GaS (R3m): ionisation energy against number of layers

Task: find the number of layers at which GaS (R3m) has an ionisation energy of 5.806 eV, within 0.030 eV. The runs use PBE+D3(BJ) in GPAW 26.7.0. The available settings are 1, 2, 3 and 4 layers, and no others.

The first run is at 2 layers. It gives 5.977 eV. The result is too high. To find which way to go, the next run is at 4 layers. It gives 5.702 eV.

The target is between the values at 2 layers and 4 layers. We try 3 layers and get 5.802 eV. This is within the tolerance of the target value. We stop here after three runs.